It is to be determined at which biaxial strain in the (110) plane the volume per atom of TaRuPb2O6 (P4/mmm) reaches 12.840 Å³, within 0.030 Å³. This is answered by calculations with PBEsol in Quantum ESPRESSO 7.5. No setting other than -2, -1, 0, +1 and +2 % can be used in a run.

Starting at -1 %, the first result is 12.604 Å³. The value obtained so far is too low. Since stretching a crystal usually gives it more volume, the next run is made with 0 %, which gives 12.728 Å³.

A linear estimate places the target at about +0.9 %. Since +1 % is the nearest setting available, the next run is made there, with a result of 12.854 Å³. This is within the tolerance around the target of 12.840 Å³, and the search is ended after three runs.